I searched 11 crystals that contain magnesium for a minimum direct gap of 3.83 eV, allowing 0.10 eV either way, calculating one candidate at a time with r2SCANh in VASP. Before these calculations, the crystal structures were relaxed with PBEsol.

The mean atomic mass of each candidate was already known. I list it below.

```
candidate     structure  mean atomic mass (u)
MgScSe2I          I-4m2                    71
MgGeN2            I-42d                    31
Ca2MgS3            Immm                    33
MgTe        zinc blende                    76
MgZnTe2            P3m1                    86
MgCd2Se3           P3m1                    81
Ca2MgSe3           Immm                    57
SrMgHfPbO6         Pmm2                    59
MgScTe2I          I-4m2                    90
Ca2MgO3            Immm                    25
Mg2GeO4           I-42d                    26
```

I chose candidates using a trend from earlier results for crystals that contain magnesium. Within this group, a higher mean atomic mass is mostly accompanied by a smaller minimum direct gap.

For the first candidate, MgScSe2I, I obtained 2.89 eV. Too low. I picked SrMgHfPbO6 next, with a lower mean atomic mass of 59 u, and obtained 3.09 eV. The result was below the target, so the next run was Ca2MgS3, with its lower mean atomic mass of 33 u. It gave 4.30 eV. Too high. I picked Ca2MgSe3 next, with a higher mean atomic mass of 57 u, and obtained 3.82 eV. This crystal is the one I was looking for, so the search ends here.